## Finding a match for a given volume per atom in crystals that contain silicon

Which of these 8 crystals that contain silicon has a volume per atom of 13.1 Å³, within 0.2 Å³? We calculate the volume per atom one candidate at a time, using PBEsol+D4 in the unnamed code.

Known mean atomic mass for all candidates:

```
candidate	structure	mean atomic mass (u)
Ni2Si	P6_3/mmc	48.49
Ta2Si	I4/mcm	129.99
MoSi2	I4/mmm	50.71
NiSi2	fluorite	38.29
SiC	wurtzite	20.05
SiC	P6_3mc	20.05
TaSi2	P6_222	79.04
Hf2Si	I4/mcm	128.35
```

Earlier results on crystals that contain silicon are used here. In that group, the volume per atom is mostly larger where the mean atomic mass is higher. SiC (wurtzite) is calculated first and gives 10.2 Å³. The result is below target. We move to a higher mean atomic mass and pick TaSi2 (79.04 u). Result: 14.1 Å³. The result is above target. We move to a lower mean atomic mass and pick MoSi2 (50.71 u). Result: 13.1 Å³. The target was 13.1 Å³. This crystal meets it, so the search stops.